### Locating a crystal with a set formation energy among crystals that contain zirconium

Among 12 crystals that contain zirconium, a formation energy of -1.9856 eV/atom, within 0.1000 eV/atom, is sought. Each candidate is calculated in turn with PBEsol in VASP 6.6.1. Values of the mean nearest-neighbour distance, taken from earlier calculations, are listed for all candidates.

```
candidate          mean nearest-neighbour distance (Å)
ZrHfN2 (P4mm)                                     2.25
Zr3Ta2Al (R32)                                    2.99
Ba3ZrTi2O9 (Cmm2)                                 2.11
Zr2HfSiO8 (R-3m)                                  2.05
ZrSi2SnO8 (Immm)                                  1.84
Zr3HfS8 (Pmm2)                                    2.53
ZrMo5N6 (C2/m)                                    2.15
Zr2NiPt (P4/mmm)                                  2.79
ZrS (zinc blende)                                 2.46
Zr3CN2 (I4/mmm)                                   2.29
Zr2Ti2Si3Ge (Pm)                                  2.55
ZrAs (wurtzite)                                   2.61
```

Within crystals that contain zirconium, earlier results show mean nearest-neighbour distance and formation energy mostly rising together, a larger mean nearest-neighbour distance with a higher formation energy. This guides the search.

ZrSi2SnO8 is calculated first and gives -2.5614 eV/atom. The value lies below the target, so Zr2HfSiO8 is chosen for its larger mean nearest-neighbour distance, 2.05 Å. It yields -3.0777 eV/atom. Contrary to the rule of thumb, the result for Zr2HfSiO8 moved away from the target, which shows that mean nearest-neighbour distance is not all that counts. Since the value falls short of the target, the search moves to a larger mean nearest-neighbour distance. ZrS, at 2.46 Å, gives -1.0198 eV/atom. The value lies above the target, so Ba3ZrTi2O9 is chosen for its smaller mean nearest-neighbour distance, 2.11 Å. It yields -3.2776 eV/atom. The last two results, joined by a straight line, suggest a mean nearest-neighbour distance of about 2.31 Å. The nearest candidate still available is Zr3CN2 at 2.29 Å. It gives -1.6573 eV/atom. Drawing a straight line through the two most recent results points to a mean nearest-neighbour distance of roughly 2.25 Å. Among the candidates left, ZrHfN2 lies closest, at 2.25 Å, and its calculation returned -1.9745 eV/atom. The result is within the tolerance. This crystal is the one sought, found after six runs.